### Setting the lattice parameter c of Ga6SbAs3P2 (Cm) by varying the share of Ga replaced by Al

The task is to find the share of Ga replaced by Al at which Ga6SbAs3P2 (Cm) has a lattice parameter c of 9.566 Å, to within 0.020 Å. Each run uses GFN1-xTB in tblite 0.8.0. Runs can only be done at 0, 33.3, 50, 83.3 and 100 %. Nothing in between is available.

The first run, at 0 %, gives 9.762 Å.

With the first run at an extreme setting giving too high a value, there was only one way to go, and 33.3 % was run next, giving 9.667 Å.

The linear estimate from the last two runs puts the target near 69 %. We run at 83.3 %, the closest setting, and obtain 9.508 Å.

From a linear estimate through the last two points, the target lies near 65 %. The closest available setting, 50 %, yields 9.612 Å.

No available setting meets the tolerance. The neighbours 50 % and 83.3 % bracket 9.566 Å, and of these 50 % comes closest at 9.612 Å. Linear interpolation puts the target near 65 %.